At what biaxial strain in the (001) plane does the shear modulus of YGaN2 (P-4m2) come to 26 GPa, within 1 GPa? To find out, we ran PBEsol calculations in Quantum ESPRESSO 7.5 at several settings. The settings open to us are -3, -2, -1 and 0 %, and no runs are possible in between.

The first run, at 0 %, gives 33 GPa. Since the extreme setting we began with gave a value that was too high, the search could only proceed in one direction. Running −2 % next gave 26 GPa. That does it: −2 % gives 26 GPa, within the tolerance of the target, after two runs altogether.